### VN (rock salt): isotropic strain required for a target volume per atom

For VN (rock salt), the aim is a volume per atom of 9.24 Å³, within 0.05 Å³, by adjusting the isotropic strain. Each run is calculated with r2SCAN in the unnamed plane-wave code. Calculations are available only at -1.3, -1.28, 0 and +2.08 %.

The search starts at 0 %, which gives 8.63 Å³. It is known that a stretched lattice has more volume per atom. As the current value is too low, the next run uses +2.08 % and gives 9.27 Å³. This falls within the tolerance, which concludes the search. By interpolation between the runs, the setting for exactly 9.24 Å³ is about +1.9825 %.